Using PET-OMat-S in UPET, we look for the biaxial strain in the (001) plane at which Mg5ZnO6 (Cmmm) reaches a strain normal to the plane of -0.403 %, allowing a deviation of 0.080 %. The calculations can only be run at the following settings: -1, -0.5, +0.5 and +1 %.

Our first run is at +1 %. It gives -0.745 %. Our current result is too low. We know from physics that a crystal that is stretched in a plane usually gets thinner across it. This points to -0.5 % as the next setting, and the calculation gives 0.400 %. The linear estimate from the last two runs is about +0.55 %. The nearest available setting is +0.5 %, and there the value is -0.379 %. Since this lies within the tolerance, no further runs are needed. In total the search took three runs.